# Searching among crystals of three elements for a crystal with a target energy of the first bright exciton

This experiment searches 12 crystals of three elements for an energy of the first bright exciton of 4.11 eV, allowing 0.10 eV either way. Each candidate is calculated separately with G0W0+BSE, using VASP. All calculations start from structures that were relaxed earlier with r2SCAN. Earlier calculations give the refractive index at 589 nm with excitons for every candidate, as the following table shows.

```
candidate,"refractive index at 589 nm, with excitons"
LiTaO3 (R3c),2.265
MgTiO3 (R3c),2.111
HfSnS4 (I-4),2.378
Ca2MgO3 (P-3m1),1.870
TiGeO4 (F-43m),1.646
SbNO (Cc),2.233
LiYS2 (I-42d),2.114
Ta3NbO10 (P1),2.472
ScAl3N4 (P3m1),2.261
HfZnO3 (R-3),2.102
BaCN2 (R-3m),1.831
BaWO4 (I4_1/a),1.828
```

For crystals of three elements, earlier results suggest that the refractive index at 589 nm with excitons and the energy of the first bright exciton mostly move in opposite directions. Candidates with a higher refractive index at 589 nm with excitons are therefore expected to have a lower energy of the first bright exciton.

1. Candidate 1 is HfZnO3, giving 5.55 eV.
2. Because the last result exceeds the target, Ta3NbO10 is taken next for its higher refractive index at 589 nm with excitons of 2.472. Its result is 4.06 eV.

This crystal is the one that was looked for, so the search ends here.